For K2PtBr4 (P4/mmm), we search for the share of Br replaced by I that brings the lattice parameter a to 7.6367 Å, accepting any result within 0.0400 Å. All runs use MACE-MPA-0+D3(BJ) in MACE. Runs are available at 0, 25, 50, 75 and 100 % and at no other settings.

We begin at 50 % and obtain 7.5302 Å. The result is too low, but a single run says nothing about which way to go. A second run at 100 % gives 7.9214 Å. A straight line through the last two runs reaches the target at about 64 %. The nearest available setting is 75 %, which gives 7.7306 Å. Since 50 % and 75 % are neighbours among the available settings and the target of 7.6367 Å lies between their results, there is nothing further to try. Neither result is within the tolerance. The nearer one belongs to 75 %, at 7.7306 Å. Interpolating linearly between them, the target would be met at roughly 63 %.